So for Cd3HgTe4 (P-43m), we're looking for the pressure where the volume per atom comes out at 33.8 Å³, within 0.3 Å³. The runs are PBEsol, done in VASP 6.6.1. We can't pick any setting we like. We can run at 0, 2, 4 and 8 GPa, and only there.

Let's begin at 0 GPa. We get 34.3 Å³. So far the value is too high. We know that pressure lowers the volume per atom. So the next setting is 2 GPa. It gives 32.9 Å³. Look at 0 GPa and 2 GPa. They are next to each other, and 33.8 Å³ lies between their results. But neither is within the tolerance. 0 GPa is closer, with 34.3 Å³. If we join the two results with a straight line, we reach 33.8 Å³ at roughly 0.7 GPa.